Which biaxial strain in the (0001) plane puts the minimum direct gap of Al2O3 (R-3c) where I want it

I want to find the biaxial strain in the (0001) plane at which the minimum direct gap of Al2O3 (R-3c) reaches 5.50 eV, within 0.04 eV, using PBE calculations in GPAW. The settings open to me are -1.6, -0.8, 0, +0.8 and +1.6 %, and nothing else.

I started at 0 % and got 5.76 eV. That is too high, and one run does not tell me which way to go, so I made a second run at -0.8 %. It gives 5.92 eV. The last two runs, joined by a straight line, point to about +1.30 %. The closest I can take is +1.6 %, which gives 5.29 eV. Drawing a straight line through the last two points puts the target near +0.80 %. At +0.8 %, the nearest available, the result is 5.52 eV. Good enough: the result is within tolerance, and I made four runs in total.